Screening crystals of space group C2/m by band gap

The question is which of the 13 crystals of space group C2/m reaches a band gap of 0.604 eV within 0.100 eV. Each candidate gets its own calculation with GLLB-SC in GPAW. All calculations start from structures relaxed with r2SCAN+D3(BJ). The candidates and their known mean atomic mass are as follows:

\begin{tabular}{lr}
\hline
candidate & mean atomic mass (u) \\
\hline
GeSnSe2S2 & 68.9 \\
ZrSeS & 67.4 \\
ZrHf4Se10 & 106.3 \\
ZrHfS4 & 66.3 \\
CaMg2Cl6 & 33.5 \\
AlTe & 77.3 \\
GaS & 50.9 \\
BiSbTe3 & 142.7 \\
W2TeS3 & 98.6 \\
Sn2SeS3 & 68.8 \\
GaSe & 74.3 \\
NbS2Cl2 & 45.6 \\
GaTe & 98.7 \\
\hline
\end{tabular}

In crystals of space group C2/m, mean atomic mass and band gap mostly move in opposite directions, according to earlier results. So a higher mean atomic mass points to a smaller band gap. This guides the choice.

ZrHf4Se10 goes first and gives 1.147 eV. Since this exceeds the target, the search moves to a higher mean atomic mass. BiSbTe3 has 142.7 u and gives 0.594 eV. Its value meets the target of 0.604 eV. This is the crystal that was looked for.